I wanted to find the biaxial strain in its plane at which PbSe (single layer) has a minimum direct gap of 1.99 eV, give or take 0.01 eV, and used LAK in VASP to get there. Before these calculations, the geometries had already been relaxed with PBEsol. For this I'm restricted to runs at 0, +1.2, +2.4 and +4.8 %.

I started at 0 % and got 1.84 eV. A run at one limit of the range gave a value that is too low. The search can only move inward from there. Next comes +2.4 %, with a result of 1.93 eV. A straight line through the last two runs reaches the target at about +4.0 %. The nearest setting I can use is +4.8 %, which gives 2.00 eV. That falls inside the tolerance, and the search took three runs in total.